**Matching the maximum zone-centre phonon frequency without LO shift of TiAs (NiAs type) to a target value through the biaxial strain in the (0001) plane**

At which biaxial strain in the (0001) plane does the maximum zone-centre phonon frequency without LO shift of TiAs (NiAs type) come to 267.0 cm⁻¹, within 0.6 cm⁻¹? This is determined with r2SCAN in VASP. Calculations are available for -0.8, 0, +0.8 and +1.6 % only.

Starting at 0 %, a value of 270.7 cm⁻¹ is obtained.

This is too high, and the direction of the required change is not known from one run, so a second run is made at +1.6 %. It gives 263.6 cm⁻¹.

The target is estimated at about +0.83 % by a straight line through the last two points. A run at +0.8 %, the nearest available setting, gives 267.1 cm⁻¹.

This result lies within the tolerance, so no further runs are made.